The density of states near the Fermi level of crystals that contain titanium and the choice of a crystal

Among 12 crystals that contain titanium, we look for one whose density of states near the Fermi level is 0.87 states/eV per atom, to within 0.04 states/eV per atom. Each candidate is calculated in turn with PBE, using SIESTA 5.4.2. For each candidate, the mean nearest-neighbour distance is already known from previous calculations, and the table below gathers them.

```
candidate   structure  mean nearest-neighbour distance (Å)
TiNbCN         P4/mmm                                 2.19
Ti2TaAl3         Pmmm                                 2.82
HfTiN2            R3m                                 2.04
TiSnC2           R-3m                                 2.27
MgTi        CsCl type                                 2.91
TiTaSi2          Cmmm                                 2.58
Ti3Ag      Cu3Au type                                 2.90
TiMoSi2          Pmm2                                 2.63
TiMo           P4/mmm                                 2.66
HfTiN2         P4/mmm                                 2.21
Ti3InC          Pm-3m                                 2.30
ScTi3C4          Cmmm                                 2.18
```

In earlier results for crystals that contain titanium, the crystals whose mean nearest-neighbour distance is larger mostly have a density of states near the Fermi level that is higher. This trend guides the choice. For HfTiN2 (R3m), the first candidate, the calculation gives a density of states near the Fermi level of 0.39 states/eV per atom. The value falls short, so we pick Ti3InC, whose mean nearest-neighbour distance is larger at 2.30 Å. It yields 0.70 states/eV per atom. Too low. Following the rule of thumb, we choose TiTaSi2, whose mean nearest-neighbour distance of 2.58 Å is larger, and find 0.54 states/eV per atom. With TiTaSi2 the value moved the wrong way. The mean nearest-neighbour distance guides the search, but it does not decide everything, and we carry on. To bring the value up, we move to a larger mean nearest-neighbour distance and take Ti2TaAl3, at 2.82 Å. The calculation gives 0.66 states/eV per atom. The result lies below the target. We therefore turn to a crystal with a larger mean nearest-neighbour distance, namely MgTi (2.91 Å), and obtain 0.85 states/eV per atom. This is the crystal we sought: MgTi, with 0.85 states/eV per atom, found after five runs.